Our goal is a volume per atom of 27.9 Å³, within 0.6 Å³, among 12 crystals of space group Im-3m. We compute the volume per atom of one candidate after another with PBE in VASP. The table lists the mean atomic mass of each candidate, which we already know.

```
candidate  mean atomic mass (u)
Sc4Zn                     49.04
Ag4Cl                     93.39
GaSe3                     76.66
Sn4As                    109.95
Al6Ir                     50.59
Al4NiPd3                  60.74
Cd4W                     126.70
NbAl4N3                   30.36
Ag                       107.87
Cr3B4                     28.46
Al4Cu                     34.29
Si4C                      24.87
```

Among crystals of space group Im-3m, a higher mean atomic mass mostly goes with a larger volume per atom, according to earlier results. This guides our next pick.

For NbAl4N3, our first candidate, the volume per atom is 12.1 Å³.

The result falls short, so we pick Sn4As, whose mean atomic mass is higher at 109.95 u. We obtain 30.9 Å³.

Linear estimate: a mean atomic mass of about 97.25 u. Among the remaining crystals, Ag4Cl (93.39 u) comes nearest, and its result is 23.6 Å³.

Joining the last two results with a straight line, we expect the target near a mean atomic mass of 103.14 u. The nearest candidate left is Ag, with 107.87 u. It yields 25.3 Å³.

After four runs, we stop the search. The rule and the results point to a mean atomic mass between 107.87 u and 109.95 u, and no candidate we have not yet tried lies in that window. Ag comes closest, with 25.3 Å³.